# Finding a crystal with a chosen ionisation energy among films that contain germanium

Which of 10 films that contain germanium had an ionisation energy of 4.316 eV, within 0.100 eV? To find out, we calculated the ionisation energy of one candidate at a time, using HSE06@PBE in GPAW. As a first step, done beforehand, the crystal structures had been relaxed with PBE. Before starting, we collected the band gap of every candidate from earlier calculations, as shown in the following table.

```
candidate,crystal structure,film,band gap (eV)
SiGe2(001),Cmcm,"6.6 Å, H-capped",1.4
Ge15As2N18(0001),–,"8 Å, As at the surface",2.0
CaGaGeH(11-20),P3m1,6.2 Å,0.8
Si3GeC2(110),C222_1,9.1 Å,1.0
BaGeF6(11-20),R-3m,3.7 Å,8.2
MgGeN2(11-20),P3m1,8.1 Å,1.9
ZrGeO4(010),Cmmm,16.9 Å,2.8
Si3Ge2(100),C2/m,"5.7 Å, H-capped",2.3
Sr3Cd3Ge3Te8S4(100),–,"13 Å, S at the surface",1.3
Al4GeO8(001),C2/m,22.8 Å,3.7
```

From earlier results we knew that, for films that contain germanium, the ionisation energy mostly rose with the band gap. So when we needed a higher ionisation energy, we looked at candidates with a larger band gap.

We started with Al4GeO8(001). Its ionisation energy was 7.937 eV.

Too high. We moved to a crystal with a smaller band gap and chose CaGaGeH(11-20), at 0.8 eV. Its result was 4.255 eV.

This was the crystal we had been looking for, so the search stopped here.